At which share of Al replaced by B does the density of Al3Ga3Sb5As (Cm) reach 5.99 g/cm³, within 0.05 g/cm³? To answer this, calculations with LDA in the unnamed code are run at several settings. For this question we are restricted to runs at 0, 33.3, 66.7 and 100 %.

A first calculation at 0 % returns 4.97 g/cm³. With the first setting at the end of the range giving a value that is too low, there is only one direction left in which to look. The search therefore continues with 33.3 %, which yields 5.29 g/cm³. That step was in the right direction but too small, and a run further along at 100 % yields 5.98 g/cm³. This meets the target of 5.99 g/cm³ within the tolerance, and so the search is finished.